Volume per atom of AlAs (rock salt) as a function of share of Al replaced by Ga

At which share of Al replaced by Ga does the volume per atom of AlAs (rock salt) reach 18.779 Å³, within 0.050 Å³? Calculations with PBE in CP2K answer this. The data set covers 0, 25, 50, 75 and 100 % and no other settings.

At 25 %, the first run gives 19.009 Å³. Too high. A single run gives no direction, so we try 50 %. The result is 19.248 Å³. By a straight line through the last two points, the target lies at about 1 %. Nearest setting: 0 %. Result: 18.761 Å³. The target is met within the tolerance. The search ends after three runs.